Target: volume per atom of Al2Cu (antifluorite) equal to 15.9 Å³ (tolerance 0.1 Å³). Varied: biaxial strain in the (001) plane. Method: PBE, GPAW. Runs exist for -3, -1.5, 0, +1.5 and +3 % only. Other settings are not covered.

At 0 %, the first calculation yields 16.2 Å³. Value so far: too high. Physically, stretching a crystal usually gives it more volume. The search therefore moves to -3 %, with the result 15.6 Å³. A linear estimate based on the last two runs gives -1.5 %. The closest available setting is -1.5 %. It yields 15.9 Å³. With 15.9 Å³ at -1.5 %, the target of 15.9 Å³ is met after three runs.